Screening films with (11-20) faces that contain nitrogen by ionisation energy

Among 16 films with (11-20) faces that contain nitrogen, we look for one with an ionisation energy of 2.958 eV, to within 0.100 eV. Each candidate is calculated in turn, with PBEsol in Quantum ESPRESSO.

Here is the mean nearest-neighbour distance for each candidate, taken from earlier calculations.

<table>
<tr><th>candidate</th><th>crystal structure</th><th>film</th><th>mean nearest-neighbour distance (Å)</th></tr>
<tr><td>In3AsPN(11-20)</td><td>P3m1</td><td>7.9 Å</td><td>2.3354</td></tr>
<tr><td>MgTiIn2N4(11-20)</td><td>P-6m2</td><td>3.5 Å</td><td>1.9744</td></tr>
<tr><td>InAlN2(11-20)</td><td>R3m</td><td>9.9 Å</td><td>1.9177</td></tr>
<tr><td>Al5Ga3B2N10(11-20)</td><td>–</td><td>8 Å, B at the surface</td><td>1.7264</td></tr>
<tr><td>CdGeN2(11-20)</td><td>P3m1</td><td>6.6 Å</td><td>1.8995</td></tr>
<tr><td>ScGaN2(11-20)</td><td>R3m</td><td>8.3 Å</td><td>1.9491</td></tr>
<tr><td>ScTaN2(11-20)</td><td>P6_3/mmc</td><td>6.1 Å</td><td>2.0620</td></tr>
<tr><td>BaSrNF(11-20)</td><td>R3m</td><td>3.8 Å</td><td>2.3853</td></tr>
<tr><td>Al3Ga2B5N10(11-20)</td><td>–</td><td>7 Å, Ga at the surface</td><td>1.5934</td></tr>
<tr><td>BN(11-20)</td><td>wurtzite</td><td>3.8 Å</td><td>1.4583</td></tr>
<tr><td>CdSiN2(11-20)</td><td>R3m</td><td>4.7 Å</td><td>1.8057</td></tr>
<tr><td>GaBN2(11-20)</td><td>R3m</td><td>7.2 Å</td><td>1.6052</td></tr>
<tr><td>Al5Ga2In3N10(11-20)</td><td>–</td><td>8 Å, Ga at the surface</td><td>1.9020</td></tr>
<tr><td>In2PN(11-20)</td><td>R3m</td><td>7.6 Å</td><td>2.2166</td></tr>
<tr><td>B4PN3(11-20)</td><td>P3m1</td><td>5.4 Å</td><td>1.4781</td></tr>
<tr><td>Hf2AgN3(11-20)</td><td>R-3m</td><td>4.9 Å</td><td>2.0600</td></tr>
</table>

Earlier results for films with (11-20) faces that contain nitrogen show that those with a larger mean nearest-neighbour distance mostly have a lower ionisation energy. We use this to guide the choice. Our first calculation, for In2PN(11-20), gives 5.173 eV. Since the result is above the target, we pick BaSrNF(11-20), with a larger mean nearest-neighbour distance of 2.3853 Å. Result: 2.026 eV. By a linear estimate, the target should sit at a mean nearest-neighbour distance near 2.3353 Å. So we try In3AsPN(11-20), whose mean nearest-neighbour distance of 2.3354 Å is closest, and obtain 5.128 eV. Let's close this search. Our rule and the runs so far tell us the right crystal should sit between 2.3354 Å and 2.3853 Å in mean nearest-neighbour distance. There is no remaining candidate in that interval. Of everything we computed, BaSrNF(11-20) came closest, with 2.026 eV.